At which biaxial strain in the (0001) plane does HfTiNi2O6 (R3) reach an in-plane stress of 3.57 GPa, within 0.60 GPa? We determine this by r2SCAN calculations with VASP. No settings other than -1.6, -0.8, +0.8 and +1.6 % can be used for a run.

We begin with −0.8 %, which yields −3.00 GPa.

Known from physics: more stretching needs more tensile stress. With the current value too low, the search moves to +0.8 % and obtains 3.45 GPa. Since this value is within the tolerance, we stop here, after two runs.